One candidate at a time, SevenNet-l3i5+D3(BJ) runs in SevenNet look for a crystal among 13 crystals that contain gallium with a formation energy of -0.9758 eV/atom, within 0.0800 eV/atom.

The mean nearest-neighbour distance of every candidate is known from earlier calculations and listed below.

| candidate | structure | mean nearest-neighbour distance (Å) |
|---|---|---|
| Ca2TaGaO6 | I4/m | 2.0689 |
| GaGeTe | R-3m | 2.5149 |
| ScGaInN3 | Pc | 2.0208 |
| GaN | wurtzite | 1.9529 |
| GaInSeS | P-6m2 | 2.4948 |
| GaIn5Sb3As3 | Cm | 2.6414 |
| GaIn2Se2S | Cm | 2.5198 |
| GaIn3Te2Se2 | P3m1 | 2.7016 |
| Ga3In2N5 | R3m | 2.0042 |
| Al4Ga3InN8 | P1 | 1.9150 |
| YGa2InO6 | P-3m1 | 2.0073 |
| AlGaIn2O6 | Cm | 1.9562 |
| MgAlGaS4 | R3m | 2.3429 |

For crystals that contain gallium, earlier results suggest that the formation energy is mostly higher where the mean nearest-neighbour distance is larger, so the choice follows the mean nearest-neighbour distance.

GaIn3Te2Se2 comes first. Its formation energy is -0.3470 eV/atom. To come down, the next choice is GaGeTe, whose mean nearest-neighbour distance of 2.5149 Å is smaller. It gives -0.2174 eV/atom. GaGeTe breaks the rule of thumb and moves away from the target. Since mean nearest-neighbour distance is not all that counts, the search goes on. To come down, the next choice is Ca2TaGaO6, whose mean nearest-neighbour distance of 2.0689 Å is smaller. It gives -2.8333 eV/atom. A straight line through the two latest results reaches the target at a mean nearest-neighbour distance of about 2.3856 Å. Next is MgAlGaS4, the closest left at 2.3429 Å, giving -1.0188 eV/atom. This is the crystal that was wanted, and the search ends.